We look for the strain along [100] under uniaxial stress at which ThZrTiO6 (Cm) has a volume per atom of 13.644 Å³. A deviation of up to 0.006 Å³ is accepted. The calculations use r2SCAN+rVV10 in the unnamed code. Calculations are available only at -1.6, -0.8, 0, +0.8 and +1.6 %.

The search starts at 0 %. The result is 13.703 Å³. The last value was too high. It is known that stretching a crystal usually gives it more volume. We therefore try -1.6 %. With this setting the result is 13.642 Å³.

That meets the target of 13.644 Å³. No further runs are needed. If we interpolate between the runs, exactly 13.644 Å³ corresponds to about -1.548 %.